Effect of strain along [111] under uniaxial stress on the band gap of ZnGa2O4 (spinel)

Goal: find the strain along [111] under uniaxial stress at which ZnGa2O4 (spinel) has a band gap of 2.399 eV, within 0.009 eV. We use PBEsol calculations in Quantum ESPRESSO. Values are available at 0, +1, +2 and +3 %. Other settings have no entries.

At 0 %, the first run gives 2.515 eV. At the end setting of the first run, the value was too high. So the search can only move one way. +2 % comes next, with a result of 2.393 eV.

The result is within the tolerance, so no further run is needed. By interpolation between the runs, the value 2.399 eV lies at about +1.90 %.